We want the pressure at which KLaZr2O6 (P4/mmm) has a mean nearest-neighbour distance of 2.202 Å, give or take 0.002 Å, and find it with PET-OMAD-S in UPET. The set of possible runs is fixed: 0, 2.5, 5 and 10 GPa.

At 0 GPa, the first value obtained is 2.224 Å. So far the result is too high, and we know that pressure usually brings the atoms closer together. That points to 2.5 GPa as the next setting. It gives 2.212 Å. Drawing a straight line through the last two results puts the target at roughly 4.6 GPa. We therefore run at 5 GPa, the closest setting available, and get 2.202 Å. The result lies within the tolerance, which ends the search after three runs.